Among 9 crystals that contain manganese, we look for a crystal whose minimum optical phonon frequency equals 69.0 cm⁻¹ within 6.0 cm⁻¹. Each candidate is calculated in turn with LDA in CP2K.

We collect the mean nearest-neighbour distance of the candidates, taken from earlier calculations, in the following table.

```
candidate     structure  mean nearest-neighbour distance (Å)
MnGa             P4/mmm                                 2.58
CaMnZn           P4/nmm                                 2.67
MnFe            WC type                                 2.38
MnI2          CdI2 type                                 2.84
CaMnPb           P4/nmm                                 2.91
MnZnTe2           P-3m1                                 2.82
MnNiSb     half-Heusler                                 2.50
MnCoTe     half-Heusler                                 2.49
MnSi2            I4/mmm                                 2.39
```

Among crystals that contain manganese, a larger mean nearest-neighbour distance mostly goes with a lower minimum optical phonon frequency in earlier results. We use this trend to choose the next candidate.

For MnNiSb, the first candidate, we obtain a minimum optical phonon frequency of 190.6 cm⁻¹. The value exceeds the target, and we choose MnZnTe2, whose mean nearest-neighbour distance is larger at 2.82 Å. It gives 80.7 cm⁻¹. A linear estimate from the last two points suggests a mean nearest-neighbour distance near 2.85 Å. The closest remaining candidate is MnI2, at 2.84 Å, giving 69.8 cm⁻¹. This crystal therefore matches the target of 69.0 cm⁻¹, and the search stops after three runs.